Finding the strain along [001] under uniaxial stress that gives ZrN (rock salt) a chosen maximum zone-centre phonon frequency without LO shift

We look for the strain along [001] under uniaxial stress at which ZrN (rock salt) has a maximum zone-centre phonon frequency without LO shift of 510 cm⁻¹. A result within 4 cm⁻¹ of this counts as a match. All runs use PBE in Quantum ESPRESSO 7.5. Only the following settings are open to us for calculations: -2.4, -1.6, -0.8 and 0 %. Any answer must come from one of these.

We begin at 0 %. This first run gives 478 cm⁻¹.

A value that is too low at an extreme setting narrows the search a good deal: only the settings on one side are left. Following this, we move on to -0.8 %. The calculation gives 498 cm⁻¹.

A straight line through the last two runs reaches the target at about -1.28 %. The nearest setting available is -1.6 %, and it gives 519 cm⁻¹.

The search ends without a matching setting. The target of 510 cm⁻¹ lies between the results for -1.6 % and -0.8 %, which are neighbouring settings, but neither result is within the tolerance. The closer of the two is -1.6 %, with 519 cm⁻¹. A straight line between the two results would reach the target at about -1.26 %.